**Determination of the pressure at which TiC (rock salt) attains a specified maximum zone-centre phonon frequency without LO shift**

Calculations with AM05 in VASP 6.6.1 are used to establish the pressure that gives TiC (rock salt) a maximum zone-centre phonon frequency without LO shift of 556.08 cm⁻¹, to within 2.00 cm⁻¹. The available settings are restricted to 0, 3, 6 and 9 GPa.

Starting at 0 GPa, the calculation yields 546.21 cm⁻¹. At the outermost setting used in the first run, the value came out too low, which leaves only the settings on one side. Of these, 3 GPa is taken next and gives 557.34 cm⁻¹. The tolerance is met, and no further runs are needed. In all, two runs were made. Interpolation between the calculated points places exactly 556.08 cm⁻¹ at roughly 2.66 GPa.